I wanted to find the pressure at which Mg2Zn3O5 (R-3m) has a minimum direct gap of 1.819 eV (tolerance 0.010 eV), so I ran VASP 6.6.1 with PBE at several settings. Of all the settings, only 0, 3, 6 and 9 GPa are open to me for runs.

I began with 0 GPa, which gave 1.651 eV. The value from my first run was too low, and that run had used the last setting available in that direction. That left one side only, so I tried 3 GPa and got 1.738 eV. The last two runs, joined by a straight line, point to about 5.8 GPa. I went with 6 GPa, the closest I could do, which gave 1.820 eV. This meets the target of 1.819 eV within the tolerance, and I ended the search after three runs.